This memo reports a search for the biaxial strain in the (001) plane at which ZrTiO4 (Cmmm) has a volume per atom of 11.468 Å³, to within 0.030 Å³. All runs use LDA in VASP 6.6.1. Runs are available only at 0, +1.2, +2.4 and +3.6 %.

Starting at 0 % yields 11.293 Å³. So far the value is too low, and stretching a crystal usually gives it more volume. On that basis +1.2 % is next. Outcome: 11.474 Å³. That is within tolerance of the target, so the search stops here. For reference, interpolation gives about +1.16 % as the setting for exactly 11.468 Å³.